Which of 13 crystals that contain molybdenum has a volume per atom of 16.19 Å³, within 0.30 Å³? The volume per atom is calculated for one candidate at a time with PET-MAD-S 1.6 in UPET. The mean atomic mass of each candidate is already known:

```
candidate          mean atomic mass (u)
HfNb2Mo3N6 (P3m1)                    61
RuMo (Amm2)                          99
TiTaMo2 (P2/m)                      105
Ti2Nb3Mo3 (Pmm2)                     83
MoPb2O5 (C2/m)                       74
MoGePbO6 (P312)                      52
WMo2C3 (P-6m2)                       69
RuMoN2 (R-3m)                        56
Zr3Mo2N5 (R-3m)                      54
HfMoP2 (Imm2)                        84
WMoC (Pca2_1)                        97
ZrMo2N3 (P-3m1)                      54
W3Mo (P2/m)                         162
```

In earlier results for crystals that contain molybdenum, those with a higher mean atomic mass mostly showed a larger volume per atom. Candidates are chosen with this in mind. The first calculation, of WMo2C3, yields 10.46 Å³. Too low, so the search turns to a higher mean atomic mass, choosing TiTaMo2 (105 u), which gives 16.37 Å³. The search ends here, as this crystal fulfils the requirement.